Finding the strain along [001] under uniaxial stress that gives Li2Se (antifluorite) a target uniaxial stress

For Li2Se (antifluorite), find the strain along [001] under uniaxial stress that gives a uniaxial stress of 0.42 GPa, to within 0.09 GPa. You compute each setting with PET-OMAD-S in UPET. You can run the calculation only at -1.6, -0.8, +0.8 and +1.6 %.

The search begins at −1.6 %, which gives −0.88 GPa. The current value is too low. From physics we know that more stretching needs more tensile stress, so −0.8 % is the sensible next choice. It yields −0.43 GPa.

A linear estimate from the last two runs points to about +0.71 %. You take the closest setting, +0.8 %, and get 0.45 GPa. With this result the search is complete.

The following table gathers the runs described above, in the order in which they ran.

| strain (%) | uniaxial stress (GPa) |
|---|---|
| −1.6 | −0.88 |
| −0.8 | −0.43 |
| 0.8 | 0.45 |